## Finding the strain along [001] under uniaxial stress at which SiGeO4 (C222_1) reaches a target volume per atom

The aim of this numerical experiment is to find the strain along [001] under uniaxial stress at which the volume per atom of SiGeO4 (C222_1) reaches 15.458 Å³, within 0.020 Å³, using PET-OMat-S calculations in UPET. Only the settings -1, 0, +1 and +2 % are admissible in the runs, which means that the search proceeds over these values alone.

The first run, at 0 %, gives 15.337 Å³. As the current result is too low and stretching a crystal usually gives it more volume, the search continues on the side this indicates, with +2 %. That run gives 15.599 Å³. The linear estimate from the last two runs places the target at roughly +0.9 %, so the next run is made at +1 %, the nearest setting available. It gives 15.468 Å³. This lies within the tolerance around the target of 15.458 Å³, so the search ends here after three runs.